## Finding a crystal with a chosen band gap among crystals of four elements

Among 12 crystals of four elements, we look for one whose band gap comes to 0.4 eV, allowing 0.1 eV either way. We calculate the band gap with PBEsol in ABINIT, one crystal at a time.

The following table gives one value per candidate: its formation energy, as found in earlier calculations.

```
candidate  structure  formation energy (eV/atom)
RbHf2InO6     P4/mmm                       −2.57
Sr2ScTaO6        R-3                       −3.31
NbGaPb2O6       Amm2                       −1.91
LiCu4BiO4         C2                       −0.82
NaLiTa2O6         R3                       −2.74
Mg2SeSO2         R3m                       −1.18
Y2VAlO7           Cm                       −3.17
Zr2Hf2CN3       R-3m                       −1.75
Li8GeSnO8       Amm2                       −1.96
AlGaAg2O4         Pc                       −1.52
RbK2AuO       P4/mmm                       −0.66
HfSi2GeO8       Cmm2                       −2.61
```

Earlier results for crystals of four elements show that those with a higher formation energy mostly have a smaller band gap. We can use this to guide our choice among the candidates.

To begin, we calculate Mg2SeSO2 and obtain a band gap of 0.0 eV. Too low. So the next pick has a lower formation energy. AlGaAg2O4, with −1.52 eV/atom, gives 0.5 eV. That is within the tolerance, which means we have found the crystal we wanted.